Among 13 crystals of space group Cmc2_1, we seek one with a minimum direct gap of 1.372 eV within 0.200 eV. The minimum direct gap is calculated for one candidate at a time with HSE06@PBE in GPAW 26.7.0. The geometries used here were obtained from an earlier relaxation with PBE.

The candidates and their known mean atomic mass are listed as follows.

| candidate | mean atomic mass (u) |
|---|---|
| LaTaO4 | 63.98 |
| SrMgH4 | 19.33 |
| Sr2YInTe5 | 113.00 |
| Ag2GeS3 | 64.09 |
| GaIn2N3 | 56.90 |
| K3SbS4 | 45.91 |
| SrMgF4 | 31.32 |
| Si2N2O | 20.04 |
| Si5Ge | 35.51 |
| SiSb2O5 | 43.95 |
| CsKTe3 | 110.96 |
| Al3PN2 | 23.32 |
| K2PbO3 | 55.57 |

Earlier results for crystals of space group Cmc2_1 show that those with a higher mean atomic mass mostly have a smaller minimum direct gap. This tendency guides the choice of candidates. Calculation of the minimum direct gap of SiSb2O5, the first candidate, gives 3.788 eV. The value lies above the target. The next candidate, LaTaO4, has a higher mean atomic mass of 63.98 u and gives 5.474 eV. Contrary to the rule of thumb, LaTaO4 moved the result away from the target. Evidently the mean atomic mass does not account for everything, and the search goes on. With the result too high, Sr2YInTe5 is selected for its higher mean atomic mass (113.00 u). Its calculated value is 1.486 eV. This identifies the crystal sought, and no further candidates need to be examined.